The task is to find, among 12 crystals that contain lead, a crystal whose transverse speed of sound is 3.0 km/s, allowing a deviation of 0.1 km/s. We calculate the candidates one after another with optB88-vdW in CP2K. For every candidate the mean atomic mass is already known, as listed in the following table.

| candidate | mean atomic mass (u) |
|---|---|
| HgPbTe2 (R-3m) | 165.75 |
| HfPbO3 (cubic perovskite) | 86.74 |
| PbSe (rock salt) | 143.09 |
| YPb3 (Cu3Au type) | 177.63 |
| Cd3PbSe4 (Pm-3m) | 107.54 |
| SnPb3Te4 (Pm-3m) | 156.34 |
| CdPb3Se4 (Pm-3m) | 131.24 |
| SnPbO3 (cubic perovskite) | 74.78 |
| PbZrO3 (cubic perovskite) | 69.28 |
| SnPbTeS (P4/mmm) | 121.39 |
| CdPbAs2 (I-42d) | 117.36 |
| PbTiO3 (cubic perovskite) | 60.61 |

Earlier results for crystals that contain lead show that those with a higher mean atomic mass mostly have a lower transverse speed of sound. We use this trend to guide our choice. A first calculation is made for Cd3PbSe4. The result is 2.0 km/s. The result lies below the target. We therefore turn to PbTiO3, which has a lower mean atomic mass of 60.61 u, and obtain 3.4 km/s. If we draw a straight line through the last two results, we expect the target near a mean atomic mass of 74.02 u. The closest remaining crystal is SnPbO3 (74.78 u), which yields 3.0 km/s. This is the crystal we were looking for, and the search ends here after three runs.